At which biaxial strain in the (0001) plane does Ag2AuSn (P3m1) attain a Fermi velocity of 10.56 ×10⁵ m/s within 0.04 ×10⁵ m/s? I address this question with PBEsol in GPAW. For this question I was limited to 0, +0.5, +1 and +1.5 %.

My first run, at 0 %, gives 11.09 ×10⁵ m/s. I began at an extreme of the setting range and obtained a value above the target. That left settings on one side only, and I continued with +0.5 %, which yielded 10.80 ×10⁵ m/s. A straight line through the last two runs reaches the target at about +0.91 %. The nearest available setting is +1 %, which gives 10.55 ×10⁵ m/s. This is close enough to 10.56 ×10⁵ m/s to meet the tolerance, and I stopped there.